For CN (Pnnm), the share of C replaced by Si is changed until the lattice parameter a is 4.01 Å, within 0.04 Å. All runs are done with PBEsol in the unnamed plane-wave code. Only the values 0, 25, 50, 75 and 100 % can be sampled in the calculations.

A first run at 50 % yields 4.43 Å. The value is too high. A second run, at 0 %, is needed to see which way to go. It gives 3.93 Å.

The target lies between the results at 0 % and 50 %. The next run is at 25 %, between the two. It gives 4.12 Å. The results for 0 % and 25 % lie on either side of the target of 4.01 Å. These settings are neighbours. Neither is within the tolerance, so no setting fits. The nearest result is 3.93 Å, from 0 %. Between the two, a straight line reaches the target at about 11 %.

The runs are collected in the table that follows, in the order they were carried out.

| share replaced (%) | a (Å) |
|---|---|
| 50 | 4.43 |
| 0 | 3.93 |
| 25 | 4.12 |